To find a crystal with an effective electron mass of 0.573 mₑ within 0.020 mₑ among 10 crystals of three elements, candidates are calculated one after another with optB88-vdW in CP2K 2026.2. All structures were first relaxed with r2SCAN+D3(BJ) and then used for these calculations.

Earlier calculations give the minimum direct gap of each candidate, listed in the table below.

\begin{tabular}{lrr}
\hline
candidate & structure & minimum direct gap (eV) \\
\hline
SrPbF4 & P4/nmm & 4.32 \\
W3Se2S4 & Cm & 1.42 \\
Sb2S2O & C2/m & 1.22 \\
HfSnS4 & P-3m1 & 1.77 \\
CaPbF4 & P4/nmm & 4.33 \\
Ga5InTe6 & Cm & 0.89 \\
BaPbF4 & P4/nmm & 4.25 \\
Zr2HfS6 & P-3m1 & 1.52 \\
WAsBr & P6\_3mc & 0.98 \\
Ga3InSe4 & Cm & 0.62 \\
\hline
\end{tabular}

Earlier results show a trend among crystals of three elements: the minimum direct gap and the effective electron mass mostly rise together, so a larger minimum direct gap points to a larger effective electron mass. The candidates are chosen accordingly.

1. Calculation starts with Zr2HfS6, whose effective electron mass comes out at 0.650 mₑ.
2. With the result above the target, the search moves to a smaller minimum direct gap and takes Ga5InTe6 (0.89 eV), which gives 0.176 mₑ.
3. From a linear estimate, the target should correspond to a minimum direct gap of about 1.42 eV. Next is W3Se2S4, whose minimum direct gap of 1.42 eV is nearest to that, giving 0.580 mₑ.

With this result the crystal sought is found, and no further candidates are examined.